## Biaxial strain in the (010) plane as a route to a target volume per atom in TiTaNb2O8 (Pm)

At which biaxial strain in the (010) plane does the volume per atom of TiTaNb2O8 (Pm) reach 11.802 Å³, within 0.020 Å³? Calculations with SevenNet-l3i5 in SevenNet answer this. Only -1.6, -0.8, 0, +0.8 and +1.6 % are possible as settings for the runs.

The first setting is 0 %, and it gives 11.901 Å³.

So far the result is too high. It is known that stretching a crystal usually gives it more volume. This points to −1.6 % as the next setting, which gives 11.728 Å³.

By a linear estimate from the last two runs, the target lies at about −0.92 %. The next run uses the nearest setting, −0.8 %, and gives 11.810 Å³.

That lies within the tolerance around the target of 11.802 Å³. The search stops here.